Calculations with PBEsol in GPAW 26.7.0 were used to determine the share of S replaced by Br at which ZnS (zinc blende) attains a maximum gap near the Fermi level of 1.79 eV, within 0.08 eV. Within this study, runs can be made at 0, 6.25, 12.5 and 25 % and at no other setting.

A first calculation at 6.25 % results in 1.95 eV.

The value exceeds the target, and with a single run the direction is unknown. At 12.5 %, a second calculation gives 1.74 eV.

With 1.74 eV at 12.5 %, the search ends after two runs.

The interpolated setting for exactly 1.79 eV is about 11.01 %.